# Screening crystals of two elements for a given Young's modulus

Among 16 crystals of two elements, one is sought whose Young's modulus equals 80.3 GPa to within 10.0 GPa. Calculations with r2SCAN in the unnamed code are made for a single candidate at a time.

Earlier calculations give the following values of volume per atom for the candidates.

```
candidate           volume per atom (Å³)
PtAs (NiAs type)                    17.8
TiSi2 (Fddd)                        14.0
InAs (zinc blende)                  28.5
CeS (rock salt)                     23.0
ZnO (wurtzite)                      11.8
CdS (zinc blende)                   25.4
W3Mo (Fm-3m)                        15.8
PtSb (NiAs type)                    20.9
YS (rock salt)                      21.1
WMo (CsCl type)                     15.8
WMo (P4/nmm)                        15.8
LaS (rock salt)                     25.5
NbMo (CsCl type)                    16.7
TaSi2 (Fddd)                        14.6
MgS (zinc blende)                   22.7
ZnS (rock salt)                     16.2
```

For crystals of two elements, previous results indicate that the Young's modulus is mostly lower where the volume per atom is larger, and the search makes use of this. The first candidate is ZnO, whose Young's modulus comes out at 115.2 GPa. This is too high, so a crystal with a larger volume per atom comes next: TaSi2, whose volume per atom is 14.6 Å³. It gives 313.0 GPa. TaSi2 does not follow the expected trend: its result is further from the target. The volume per atom alone is therefore not a reliable guide, and the search carries on. Since the result is above the target, CeS is chosen next for its larger volume per atom of 23.0 Å³. Its result is 140.9 GPa. Linear estimate from the last two results: volume per atom about 26.0 Å³. Closest remaining candidate: LaS, at 25.5 Å³. Result: 109.0 GPa. A straight line through the two most recent results gives an estimated volume per atom of 27.7 Å³ for the target. InAs, whose volume per atom of 28.5 Å³ is the nearest available, gives 73.9 GPa. This is the crystal that was sought, and the search ends here.